### Finding the share of Ga replaced by In that gives Ga3AsP2 (Cc) a target mean nearest-neighbour distance

At which share of Ga replaced by In does the mean nearest-neighbour distance of Ga3AsP2 (Cc) come to 2.3644 Å, within 0.0100 Å? We answer this with calculations using r2SCAN+rVV10 in the unnamed code. We restrict the calculations to the settings 0, 33.3, 66.7, 83.3 and 100 %, since the setup admits no others.

We begin with a run at 100 %. It gives 2.5613 Å. The value from the first run is too high. That run used an extreme setting, so the search moves to the one side left open and tries 83.3 %. The result is 2.4856 Å. A linear estimate from the last two runs places the target near 57 %. We run at 66.7 %, the closest setting available, and obtain 2.4387 Å. From a linear estimate through the last two points, the target lies at about 40 %. At the nearest setting, 33.3 %, we find 2.4052 Å. The direction is right and the step too small. We run next at 0 %, which yields 2.3662 Å. With this result inside the tolerance around the target of 2.3644 Å, the search concludes after five runs.